Adjusting share of Se replaced by Te to reach a chosen mean nearest-neighbour distance in ZnCd3Se4 (P-43m)

The question was at which share of Se replaced by Te the mean nearest-neighbour distance of ZnCd3Se4 (P-43m) came to 2.576 Å, within 0.009 Å. This was answered by PBE calculations in VASP. Only the settings 0, 25, 50, 75 and 100 % were available for runs.

The first run, at 25 %, gave 2.601 Å. Too high. With only one point the direction was not known, so a second run followed at 75 %, giving 2.666 Å. From a straight line through the last two points, the target lay at about 6 %. At 0 %, the nearest available setting, the result was 2.572 Å. The search ended here, since the result was inside the tolerance. Total: three runs.

Runs, in the order made:

| share replaced (%) | mean nearest-neighbour distance (Å) |
|---|---|
| 25 | 2.601 |
| 75 | 2.666 |
| 0 | 2.572 |